The task is to find, among 12 crystals that contain lithium, one whose band gap is 10.344 eV within 0.200 eV. Calculations use r2SCAN+D4 in VASP, one crystal at a time. Before these calculations, each structure was relaxed with PBEsol.

Already available for all candidates is the mean atomic mass:

```
candidate  structure  mean atomic mass (u)
LiZnPS4          I-4                 33.08
LiCu3O2         R-3m                 38.26
Li2TlCd        F-43m                 82.67
LiBiSe3         R-3c                 90.57
Cs3LiF4        Pm-3m                 60.21
Li5BrCl4        R-3m                 25.64
LiGaO2          R-3m                 27.17
LiSbSeO          R3m                 55.92
CsLi3F4        Pm-3m                 28.72
LiF        rock salt                 12.97
Li3SbS3          R3c                 34.11
Li2Br3          R-3c                 50.72
```

Earlier results for crystals that contain lithium show that those with a higher mean atomic mass mostly have a smaller band gap. This guides the choice here. The first candidate is LiGaO2. Its band gap comes out at 4.763 eV. Too low, so next is LiF, with its lower mean atomic mass (12.97 u). It comes out at 10.227 eV. That matches the target of 10.344 eV, so this is the crystal sought. The search ends after two runs.